Our goal is a crystal with a band gap of 3.8 eV, within 0.2 eV, among 12 crystals that contain sodium. With PBE in VASP, we calculate one candidate at a time until we find one.

Before starting, we gather the volume per atom of each candidate from earlier calculations in the following table.

| candidate | structure | volume per atom (Å³) |
|---|---|---|
| Na2PdI6 | I4/mmm | 37.638 |
| NaLiTa2O6 | Pmm2 | 12.688 |
| Na2AuSb | Cmcm | 26.433 |
| Na2LiAlF6 | Fm-3m | 11.127 |
| Na2F | CdI2 type | 20.181 |
| Na2Bi2Te3Se | Imm2 | 31.904 |
| Na3VH6O7 | R3 | 9.834 |
| NaCrSe2 | C2/m | 20.987 |
| Na2TaNbO6 | C2 | 13.986 |
| RbNa2S3 | Amm2 | 27.681 |
| Na2MnZnAs2 | P-4m2 | 20.559 |
| NaLiN2O6 | R-3 | 11.442 |

Among crystals that contain sodium, earlier results show that the band gap is mostly smaller when the volume per atom is larger, which gives us a sensible order in which to test the candidates.

As a first candidate we take Na2AuSb, which gives 0.3 eV. Because the value is below the target, we look for a smaller volume per atom and take Na2LiAlF6 (11.127 Å³). Its result is 6.6 eV. A straight line through the last two results puts the target at a volume per atom of about 17.930 Å³. Nearest remaining: Na2F (20.181 Å³), which gives 0.0 eV. From the last two results, a linear estimate gives a volume per atom of roughly 14.968 Å³. Among the candidates left, Na2TaNbO6 is nearest with 13.986 Å³. The result is 3.9 eV. That makes this crystal the one sought, and no further candidates need to be checked.